Calculations with r2SCAN+D3(BJ) in GPAW determine the band gap of 12 crystals of two elements, one at a time, until one comes to 2.15 eV, within 0.20 eV.

For each candidate, the formation energy is known from earlier calculations:

| candidate | formation energy (eV/atom) |
|---|---|
| BeTe (rock salt) | 0.1115 |
| CdS (wurtzite) | -0.8461 |
| GaTe (zinc blende) | -0.0053 |
| SnS2 (I-42d) | -0.5052 |
| WAs2 (I4/mmm) | 0.2531 |
| MoSe2 (P2_1/m) | -0.6451 |
| MoO2 (fluorite) | -1.9887 |
| BeBr2 (Ibam) | -1.3222 |
| PdBi2 (I4/mmm) | -0.1655 |
| CaO (rock salt) | -3.2711 |
| Sb2S3 (Pnma) | -0.3917 |
| SrO (rock salt) | -3.0327 |

Earlier results for crystals of two elements show that those with a higher formation energy mostly have a smaller band gap. This trend guided the choice of candidates. First, BeTe is calculated: 0.00 eV. With the value too low, the next candidate is BeBr2, with a lower formation energy (-1.3222 eV/atom). It yields 5.95 eV. A straight line through the last two results puts the target at a formation energy of about -0.4066 eV/atom. Sb2S3 comes nearest among those left, at -0.3917 eV/atom, and gives 1.47 eV. A linear estimate from the last two results gives a formation energy of about -0.5329 eV/atom. Of the remaining candidates, SnS2 (-0.5052 eV/atom) is closest. It yields 2.24 eV. The search ends with this crystal, which meets the target of 2.15 eV after four runs.